At what strain along [010] under uniaxial stress does the minimum direct gap of Al6GaInN8 (Pm) reach 2.59 eV, within 0.01 eV? We answer this with calculations using LDA in CP2K. Before these calculations, the structures were relaxed with a different method, PBEsol. Only the following settings are available for runs: -2.4, -1.2, 0, +1.2 and +2.4 %.

The first run, at +2.4 %, gives 2.66 eV.
The result at the extreme setting exceeds the target, which leaves settings on a single side. Of these, +1.2 % is the next to run, and it returns 2.62 eV.
The linear estimate from the last two runs is about +0.3 %. The nearest setting we can use is 0 %, and it yields 2.57 eV.
The available settings 0 % and +1.2 % are neighbours, and the target of 2.59 eV lies between their results, yet neither result is within the tolerance. The closest of the two is 0 %, with 2.57 eV. A straight line between the two results reaches the target at about +0.5 %.